The question is this. At which pressure does the volume per atom of GaIn2As2P (Immm) reach 21.6 Å³, within 0.1 Å³? Calculations with PET-OMat-S in UPET will answer it. The choice of setting is limited. A run can be made at 0, 1, 2 and 4 GPa only.

The first setting is 1 GPa. It gives 21.3 Å³. The current value is too low. We recall that pressure lowers the volume per atom. This points to 0 GPa as the next setting, and the calculation gives 21.6 Å³. This is within the tolerance. No further run is needed.